Using rSCAN in VASP 6.6.1, the minimum direct gap is calculated for one candidate after another, in order to find which of 11 crystals of space group R3m reaches 2.836 eV within 0.100 eV. Prior to the calculations, each crystal structure had been relaxed with PBE. Already known for all candidates is the mean atomic mass, listed in the table below.

| candidate | mean atomic mass (u) |
|---|---|
| Ga2AsP | 61 |
| YSc2In2N5 | 48 |
| Al5Sb4P | 65 |
| Mg4Zn3O7 | 29 |
| Mg2Cd3O5 | 47 |
| Al3Ga2As5 | 60 |
| BaPbSeS | 114 |
| Mg5Se2S3 | 38 |
| AlBN2 | 16 |
| Al2Ga3Sb3P2 | 69 |
| ZnCdTeSe | 96 |

The choice is guided by earlier results for crystals of space group R3m: where the mean atomic mass is higher, the minimum direct gap mostly takes a smaller value. Starting with AlBN2, the calculated minimum direct gap is 4.562 eV. As the value exceeds the target, the next candidate should have a higher mean atomic mass. This is Mg2Cd3O5, at 47 u, which gives 0.447 eV. A straight line through the last two results puts the target at a mean atomic mass of about 29 u. Of the crystals left, Mg4Zn3O7 comes nearest, with 29 u. It gives 2.816 eV. As this agrees with the target value of 2.836 eV within the tolerance, this crystal is the one sought.